At which biaxial strain in the (100) plane does the mean nearest-neighbour distance of MnCuSb (I-4m2) reach 2.640 Å, within 0.001 Å? We answer this with PBE calculations in the unnamed code. Runs can be performed at -1, 0, +1 and +2 %, but not at any intermediate setting.

The first calculation, at 0 %, yields 2.637 Å.

The result so far is too low. Since stretching a crystal usually moves its atoms apart, we move to +1 %, which gives 2.640 Å. That result meets the target of 2.640 Å within the tolerance, and we stop after two runs.